## A target ionisation energy among sheets that contain antimony

The goal is to find, among 12 sheets that contain antimony, a crystal with an ionisation energy of 7.41 eV. A deviation of 0.09 eV is accepted. The ionisation energy of each candidate is computed separately with PBE0@PBE in GPAW. All calculations start from structures that PBE+D3(BJ) had already relaxed.

Earlier calculations give the band gap for every candidate. The following table lists them.

```json
[
  {"candidate": "BiSbBr6", "form": "2 layers", "band gap (eV)": 3.92},
  {"candidate": "BiSbTe2S", "form": "single layer", "band gap (eV)": 1.77},
  {"candidate": "BiSbTeSe2", "form": "single layer", "band gap (eV)": 1.99},
  {"candidate": "BiSbI6", "form": "2 layers", "band gap (eV)": 3.38},
  {"candidate": "AgSbBr4", "form": "2 layers", "band gap (eV)": 3.39},
  {"candidate": "Sb2Te3", "form": "single layer", "band gap (eV)": 1.84},
  {"candidate": "CdSbSe3", "form": "single layer", "band gap (eV)": 2.30},
  {"candidate": "Bi5SbTe9", "form": "2 layers", "band gap (eV)": 1.32},
  {"candidate": "Sb2S3", "form": "2 layers", "band gap (eV)": 2.42},
  {"candidate": "Sb2Se3", "form": "turned 180°, Se over a deeper Se", "band gap (eV)": 0.94},
  {"candidate": "SbAsTe2S", "form": "2 layers", "band gap (eV)": 1.37},
  {"candidate": "Bi3SbTe6", "form": "single layer", "band gap (eV)": 1.96}
]
```

The choice of candidates follows a trend seen in earlier results for sheets that contain antimony. In these, a larger band gap usually comes with a higher ionisation energy.

The search begins with Bi3SbTe6, which gives an ionisation energy of 5.79 eV. The target is higher than this result. A candidate with a larger band gap is therefore chosen. BiSbBr6, at 3.92 eV, gives 7.60 eV. From a linear estimate through the last two points, the target lies at a band gap of about 3.71 eV. AgSbBr4, at 3.39 eV, comes closest and returns 7.45 eV. This matches the target of 7.41 eV within the tolerance. It is the crystal that was sought.